Among 11 crystals that contain gallium, one with a basal-plane lattice thermal conductivity at 300 K of 59.70 W/(m K) is sought. The tolerance is 1.00 W/(m K). Calculations run one by one with VASP and r2SCAN.

The table below lists one value per candidate. That value is the transverse speed of sound, taken from earlier calculations.

| candidate | transverse speed of sound (km/s) |
|---|---|
| AlGaIn2As4 (P-4m2) | 2.678 |
| GaAlAs2 (R3m) | 3.199 |
| GaB2SbAs2 (P3m1) | 3.692 |
| GaAlAs2 (P-4m2) | 3.220 |
| Al2GaSbAs2 (P3m1) | 3.008 |
| AlGa2SbAs2 (P3m1) | 2.904 |
| GaAlP2 (R3m) | 4.132 |
| GaAlN2 (P-4m2) | 5.001 |
| AlGaIn2Sb4 (P-4m2) | 2.283 |
| GaAlSb2 (R3m) | 2.598 |
| GaIn2As2P (I-4m2) | 2.628 |

For crystals that contain gallium, the transverse speed of sound and the basal-plane lattice thermal conductivity at 300 K tend to rise together. A higher transverse speed of sound usually means a higher basal-plane lattice thermal conductivity at 300 K. The search uses this pattern.

Candidate one is GaAlAs2 (P-4m2). The calculated value is 45.87 W/(m K).

The result falls short. Next comes GaB2SbAs2, with a higher transverse speed of sound of 3.692 km/s. The calculation gives 57.53 W/(m K).

The value is too low. The search moves to a higher transverse speed of sound. For GaAlP2, with 4.132 km/s, the result is 59.53 W/(m K).

This crystal meets the target of 59.70 W/(m K). The search ends here.